Setting the density of states near the Fermi level of MnMo (Cmmm) by thickness of a film with (100) faces

This search uses PBE in VASP to find out at which thickness of a film with (100) faces the density of states near the Fermi level of MnMo (Cmmm) comes to 1.320 states/eV per atom, within 0.020 states/eV per atom. The available settings are limited to 6.2, 7.8, 9.3 and 10.9 Å.

We start at 7.8 Å, which gives 1.087 states/eV per atom. Since the result is below the target and one run cannot show the way, the next run is at 6.2 Å. It comes out at 1.324 states/eV per atom. That falls within tolerance, which finishes the search in two runs.